Which of 8 crystals of three elements has a band gap of 1.83 eV, within 0.20 eV? The candidates were calculated one at a time with optB88-vdW in VASP 6.6.1 to answer this. The calculations start from structures that had already been relaxed with PBE. Each candidate's mean atomic mass, available before the search, appears in the table below.

```
candidate         mean atomic mass (u)
TaNO (P2_1/c)                     70.3
Al5AsP4 (Imm2)                    33.4
Cr2NiO3 (P-3m1)                   35.1
Zr3NbO8 (I4/mmm)                  41.2
ZnHgS2 (P3m1)                     82.5
ScAl3O6 (P-3m1)                   22.2
SnPbTe3 (R3m)                    141.7
Na2SO4 (Cmcm)                     20.3
```

For crystals of three elements, previous results indicate that the band gap is mostly smaller when the mean atomic mass is higher, and the search made use of this.

1. The first candidate is ScAl3O6, whose band gap comes out as 4.14 eV.
2. To bring the value down, the search moves to a higher mean atomic mass and takes TaNO (70.3 u), which gives 1.93 eV.

The value is close enough to 1.83 eV to identify this crystal as the one sought, after two runs.